For HfSeS (P3m1), we search for the number of layers that gives a band gap of 0.61 eV, with a tolerance of 0.01 eV. The calculations use PBE+D3(BJ) in GPAW. You can pick from 1, 2, 3 and 5 layers, and no other settings are possible for the runs.

The first run, at 5 layers, gives 0.57 eV. The first run used the setting at one end of the range, and its result was too low. That leaves only the settings on one side, so the next run uses 2 layers, which gives 0.64 eV.

The runs at 2 layers and 5 layers bracket the target. We go to 3 layers, between them, and get 0.61 eV. The run at 3 layers gives 0.61 eV, which is within tolerance. The search took three runs.